Calculations with r2SCAN in the unnamed plane-wave code are used to determine the pressure at which Li4Cd2GeSnS8 (Pm) has a volume per atom of 21.823 Å³, to within 0.050 Å³. No settings other than 0, 0.5, 1 and 2 GPa were considered in the runs.

The first run, at 2 GPa, gives 21.110 Å³. The current value is too low, and the physics offers a clear guide here: pressure lowers the volume per atom. Following this, the search turns to 1 GPa, where the value is 21.564 Å³. The last two runs, joined by a straight line, point to roughly 0.43 GPa. At 0.5 GPa, the closest setting available, the value is 21.812 Å³. With the result now inside the tolerance, the search ends. It required three runs in all.